**Mean nearest-neighbour distance of LiH (rock salt) as a function of strain along [111] under uniaxial stress: locating a target value**

Using Quantum ESPRESSO 7.5 with PBEsol, a series of runs is made to locate the strain along [111] under uniaxial stress at which the mean nearest-neighbour distance of LiH (rock salt) matches 1.9957 Å to within 0.0010 Å. Calculations can be run only at the following settings: -1.6, -0.8, 0, +0.8 and +1.6 %.

Run one is made at -1.6 % and gives 1.9810 Å. It is known that stretching a crystal usually moves its atoms apart. With the present value too low, the search therefore moves to 0 %, which returns 1.9903 Å. On a linear estimate from the two most recent runs, the target lies near +0.93 %. A run at +0.8 %, the nearest available setting, gives 1.9952 Å. This falls within tolerance, so the search is complete after three runs.